**Selecting a crystal with a target maximum zone-centre phonon frequency without LO shift from crystals that contain lutetium**

The aim is to identify, among 12 crystals that contain lutetium, one with a maximum zone-centre phonon frequency without LO shift of 774.22 cm⁻¹ within 20.00 cm⁻¹, and to this end the candidates are calculated one at a time with SevenNet-l3i5+D3(BJ) in SevenNet. Previous calculations supply the bulk modulus of all candidates considered here, which are listed in the following table.

```
candidate,bulk modulus (GPa)
LuYO3 (P3m1),148.08
LuScO3 (R-3c),137.18
LuScAl2O6 (P-3m1),194.55
LuScNi2Sb2 (R3m),121.25
LuNbS6 (Pm),38.98
LuAlGa2S6 (R3),87.10
LuYTa2O8 (C2),159.09
LuScF6 (P-3m1),98.16
LuNbSi2O8 (I-4m2),225.26
LuAl3O6 (R-3),200.45
LuScBr2O2 (P4mm),45.10
LaLuAl2O6 (P4/mmm),206.42
```

Among crystals that contain lutetium, a higher bulk modulus has mostly gone together with a higher maximum zone-centre phonon frequency without LO shift in earlier results, which provides a guide for the search.

For the first candidate, LuNbS6, the result is 515.07 cm⁻¹. With the value too low, the next choice is LuScNi2Sb2, which has a higher bulk modulus of 121.25 GPa and gives 230.78 cm⁻¹. This result for LuScNi2Sb2 departs from the expected trend and moves away from the target, a sign that other factors besides the bulk modulus play a part. The search is therefore continued. Because the value is below the target, LuNbSi2O8 is tried next, since its bulk modulus of 225.26 GPa is higher. It returns 1037.02 cm⁻¹. A linear estimate from the two latest results gives a bulk modulus of about 191.36 GPa for the target, and LuScAl2O6, which at 194.55 GPa comes nearest among the remaining crystals, gives 762.74 cm⁻¹. This is accordingly the crystal that the search set out to find.